The task is to identify which of 10 crystals that contain tantalum has a density of states near the Fermi level of 0.68 states/eV per atom within 0.05 states/eV per atom. Candidates are calculated one after another with LDA, using FLEUR. The crystal structures were relaxed beforehand with r2SCAN.

The following table gives the known mean atomic mass of each candidate.

| candidate | mean atomic mass (u) |
|---|---|
| TaCo6W (P4/mmm) | 89.80 |
| TaP (rock salt) | 105.96 |
| TaNb3As2N2 (Pmm2) | 79.69 |
| TaB2 (P6/mmm) | 67.52 |
| ZrTa (P-3m1) | 136.09 |
| TaNb3Mo2C3 (P3m1) | 76.40 |
| HfTa (P-3m1) | 179.72 |
| TaAlCN (P3m1) | 58.49 |
| TaVN2 (Pmm2) | 64.98 |
| TaNb2P3 (Immm) | 76.61 |

For crystals that contain tantalum, a higher mean atomic mass has been found in earlier results to go mostly with a higher density of states near the Fermi level, and the selection was guided accordingly.

The search is started with TaVN2, which gives 0.10 states/eV per atom.

This result is too low, so a crystal with a higher mean atomic mass is taken next: TaP, with a mean atomic mass of 105.96 u. It gives 0.69 states/eV per atom.

As this value lies within the tolerance of the target, the search among the crystals was concluded with this candidate.